**Searching films with (11-20) faces for a chosen electron affinity**

Among 10 films with (11-20) faces, we look for an electron affinity of 3.78 eV, within 0.10 eV. Calculations with r2SCAN in the unnamed plane-wave code handle one candidate at a time. The band gap of every candidate is known from previous calculations. Here they are.

| candidate | crystal structure | film | band gap (eV) |
|---|---|---|---|
| CaClF(11-20) | P6_3/mmc | 7.9 Å | 6.2 |
| Sc2SeC(11-20) | R3m | 11.4 Å | 1.3 |
| Y2ScAlO6(11-20) | P-6m2 | 7.1 Å | 3.7 |
| LiCuBrCl(11-20) | P3m1 | 3.9 Å | 2.9 |
| Cd5SeS4(11-20) | R3m | 6.2 Å | 2.1 |
| WMoSi2C4(11-20) | P3m1 | 7.7 Å | 0.2 |
| NaNbO3(11-20) | R3c | 11.0 Å | 3.0 |
| RbPb2AsBr2(11-20) | P-6m2 | 6.4 Å | 0.9 |
| AlIn4Sb3As2(11-20) | R3m | 4.5 Å | 1.6 |
| AlInO3(11-20) | R3c | 7.8 Å | 2.4 |

Among films with (11-20) faces, a larger band gap usually goes with a smaller electron affinity. The search uses this as a guide.

First up is LiCuBrCl(11-20), with a result of 2.35 eV. The result is too low. The next pick is RbPb2AsBr2(11-20), with a smaller band gap of 0.9 eV. It returns 3.77 eV. This crystal matches 3.78 eV closely enough. The search is over.